**Adjusting pressure to bring CdP2 (Pna2_1) to a target lattice parameter b**

Aim of these runs: find the pressure at which the lattice parameter b of CdP2 (Pna2_1) comes to 5.3258 Å within 0.0050 Å. Method: HSE06, program: VASP. My calculations are restricted to 0, 1, 2, 3 and 4 GPa, so the answer has to come from those runs.

First run at 0 GPa: 5.4384 Å. Pressure usually shortens the lattice parameters. With the current value too high, that points me to 1 GPa, and the run there gives 5.4084 Å. From a straight line through the last two runs the target should lie at about 3.8 GPa. At 4 GPa, the closest I can use, I get 5.3285 Å. The result matches the target of 5.3258 Å closely enough, so I end the search.